For Hf2NiCu (Amm2) we ask which biaxial strain in the (001) plane gives a Fermi velocity of 2.147 ×10⁵ m/s within 0.005 ×10⁵ m/s. The answer comes from a series of PBE calculations carried out in CP2K. Our choice is restricted to -1, -0.5, 0, +0.5 and +1 %, because these are the only settings at which a run can be done.

Our first calculation is at -0.5 %. It gives 2.162 ×10⁵ m/s. That is too high, and from a single run we cannot tell which way to go. A second run at +0.5 % gives 2.208 ×10⁵ m/s. The linear estimate from the two latest results is about -0.83 %. The closest setting to that is -1 %, which gives 2.150 ×10⁵ m/s. Since this lies within the tolerance, we stop here.